## Finding a crystal with the wanted elastic constant C11 among elemental crystals

Among 12 elemental crystals, we want one whose elastic constant C11 comes to 64.2 GPa, within 10.0 GPa. Calculations run one candidate at a time with PBE in Quantum ESPRESSO.

The table below lists the mean nearest-neighbour distance for each candidate, taken from earlier calculations.

| candidate | mean nearest-neighbour distance (Å) |
|---|---|
| Nb (bcc) | 2.8663 |
| Y (fcc) | 3.5796 |
| In (bcc) | 3.3038 |
| Ti (fcc) | 2.9088 |
| Ta (bcc) | 2.8733 |
| Mn (bcc) | 2.4236 |
| Mo (bcc) | 2.7362 |
| Pt (fcc) | 2.8056 |
| In (Pm-3m) | 3.0721 |
| V (bcc) | 2.5956 |
| Ge (diamond) | 2.4927 |
| La (fcc) | 3.7262 |

For elemental crystals, earlier calculations suggest that the mean nearest-neighbour distance and the elastic constant C11 tend to move in opposite directions: a larger mean nearest-neighbour distance mostly means a lower elastic constant C11. That guides which candidate to try.

We start with V, which gives an elastic constant C11 of 270.5 GPa.

The value lies above the target, and In (bcc), whose mean nearest-neighbour distance of 3.3038 Å is larger, is tried next. The result is 33.8 GPa.

A linear estimate based on the last two results gives a mean nearest-neighbour distance of roughly 3.2128 Å. Among those left, In (Pm-3m) is closest at 3.0721 Å. Its result is 69.0 GPa.

That matches the target of 64.2 GPa, and the search ends after three runs.